# A target shear modulus among crystals of three elements

Among 12 crystals of three elements, we look for one with a shear modulus of 61.63 GPa ± 2.00 GPa. Candidates are calculated one by one with PBE in CP2K.

The volume per atom of each candidate is known from earlier calculations and listed below.

```
candidate              volume per atom (Å³)
BaCd2Sb2 (P-3m1)                       34.1
InBP2 (P3m1)                           18.5
InBP2 (P-4m2)                          18.2
MnIrSb (half-Heusler)                  19.4
Al2NiCu (P4/mmm)                       12.7
SrCaH4 (P4/nmm)                        15.3
NaSbS2 (R-3m)                          23.5
CoIr2Si6 (I4/mmm)                      14.7
HfSiC2 (P-4m2)                         13.1
MnPtSb (half-Heusler)                  20.6
InAlSb2 (P3m1)                         33.4
AlB2P3 (I-4m2)                         14.5
```

The choice uses a trend from earlier results for crystals of three elements: where the volume per atom is larger, the shear modulus is mostly lower.

First candidate: BaCd2Sb2, with 15.82 GPa. Too low, so next a crystal with a smaller volume per atom: InBP2 (P3m1), at 18.5 Å³. It gives 41.71 GPa. The result is below the target. A smaller volume per atom is needed, so HfSiC2 (13.1 Å³) comes next and gives 48.31 GPa. To raise the result, the next crystal has a smaller volume per atom: Al2NiCu, 12.7 Å³, giving 61.05 GPa. This matches the target of 61.63 GPa, so this crystal is the one sought. The search ends after four runs.